Biaxial strain in the (001) plane needed to reach a target volume per atom in Cu2GeS3 (Cc)

We look for the biaxial strain in the (001) plane at which the volume per atom of Cu2GeS3 (Cc) equals 18.405 Å³, allowing a tolerance of 0.030 Å³. The answer comes from calculations with PBEsol in VASP 6.6.1. For this question, results exist at -1, 0, +1 and +2 % only.

The search starts at 0 %, and the value there is 17.941 Å³. Because stretching a crystal usually gives it more volume, a result that is too low tells us which side to search on. The next run uses +1 % and gives 18.173 Å³. Drawing a straight line through the last two points gives about +2.0 % for the target. The nearest setting we can use is +2 %. It gives 18.404 Å³. The value is within the tolerance, which completes the search after three runs.

All runs discussed so far are collected in the following table, in the order they were made.

| strain (%) | volume per atom (Å³) |
|---|---|
| 0 | 17.941 |
| 1 | 18.173 |
| 2 | 18.404 |